Which biaxial strain in the (0001) plane gives Mg2AsI (P3m1) a volume per atom of 30.57 Å³, within 0.05 Å³? This is determined with PET-OMAD-S in UPET 0.3.1. No settings other than -2.25, -1.5, -0.75 and 0 % are available for runs.

At 0 % the result is 31.16 Å³.

The value so far is too high. Since stretching a crystal usually gives it more volume, the next run uses −1.5 %, which gives 30.56 Å³.

This meets the target within the tolerance. The search ends after two runs.